**A target maximum zone-centre phonon frequency without LO shift: choosing among crystals of three elements**

Which of 10 crystals of three elements has a maximum zone-centre phonon frequency without LO shift of 761.19 cm⁻¹, within 20.00 cm⁻¹? We calculate the maximum zone-centre phonon frequency without LO shift for one candidate at a time, with SevenNet-l3i5 in SevenNet 0.13.0. From earlier calculations we already know the mean nearest-neighbour distance for each candidate:

```
candidate,structure,mean nearest-neighbour distance (Å)
TiIrO3,R3c,1.98
Co2NiRh,P3m1,2.47
Ba2Sb2O5,P2_1/c,2.14
HfGeO4,I4_1/a,1.85
AuPdSn4,P4/mmm,2.86
TaFe2W,Heusler,2.63
TiVSi4,F222,2.51
CoNiPt2,Pmmm,2.65
Na2TeO4,Fddd,1.99
CaOsO3,I4/mcm,2.07
```

For crystals of three elements, earlier results suggest that the maximum zone-centre phonon frequency without LO shift is mostly lower when the mean nearest-neighbour distance is larger. We let this guide the search. The calculation for CaOsO3, the first candidate, gives 720.47 cm⁻¹. Since the value is too low, the next candidate has a smaller mean nearest-neighbour distance: Na2TeO4 with 1.99 Å, giving 769.33 cm⁻¹. That matches 761.19 cm⁻¹ closely enough, and we have found our crystal.